Which pressure brings the density of Sr2NbRuO6 (P4/mmm) to 5.97 g/cm³, give or take 0.01 g/cm³? The answer comes from MACE-MPA-0 calculations in MACE 0.3.16. No values are stored for settings other than 0, 1.5, 3 and 4.5 GPa.

The search opens with a run at 0 GPa, which gives 5.86 g/cm³. It is known that pressure raises the density. With the current value too low, the next setting is 1.5 GPa, and it gives 5.91 g/cm³. The last two runs, joined by a straight line, point to about 3.3 GPa. The nearest setting available is 3 GPa, and it gives 5.97 g/cm³. That result is close enough to 5.97 g/cm³, and the search stops after three runs.